I looked for the biaxial strain in the (001) plane at which the mean nearest-neighbour distance of Ti3MoSi4 (Pm) hits 2.4339 Å (tolerance 0.0030 Å), using PBEsol in VASP 6.6.1. Runs are only available at -4.5, -3, -1.5 and 0 %.

At 0 % the result is 2.4570 Å. The value is too high, and since stretching a crystal usually moves its atoms apart, the next run uses -3 %. It gives 2.4086 Å. The last two runs, joined by a straight line, put the target near -1.4 %. The closest available, -1.5 %, gives 2.4329 Å. That is within the tolerance, so the search stops here.